Target: a Young's modulus of 202 GPa within 7 GPa, among 11 crystals of space group P3m1. Each candidate was calculated individually with SevenNet-0+D3(BJ) using SevenNet.

For each candidate, the mean nearest-neighbour distance is available from earlier calculations and is given in the following table.

```
candidate    mean nearest-neighbour distance (Å)
Hg4TeSe3                                  2.6930
Cd4TeSeS2                                 2.5904
Bi2TeSe                                   3.0190
HfSn3SeS7                                 2.5821
YScAlN3                                   2.2103
Bi4Sb2Te5Se                               3.0458
AlGa3In2Sb6                               2.6893
Ga2Tl2TeSe3                               2.6280
LaLuY2O6                                  2.2946
Ga7InS8                                   2.3657
TiSnS4                                    2.4959
```

For crystals of space group P3m1, earlier results indicate that the Young's modulus tends to be lower when the mean nearest-neighbour distance is larger. This was used to select the next candidate. Starting with Hg4TeSe3, the Young's modulus comes out as 11 GPa. The result is too low. The next candidate, YScAlN3, has a smaller mean nearest-neighbour distance (2.2103 Å) and gives 250 GPa. A straight line through the last two points reaches the target at a mean nearest-neighbour distance of about 2.3072 Å. Among the candidates not yet calculated, LaLuY2O6 (2.2946 Å) is closest and yields 104 GPa. The search ended without a match. From the results obtained and the selection rule, the target crystal is expected to have a mean nearest-neighbour distance between 2.2103 Å and 2.2946 Å, but none of the untried candidates falls in this interval. The closest value was obtained for YScAlN3, at 250 GPa.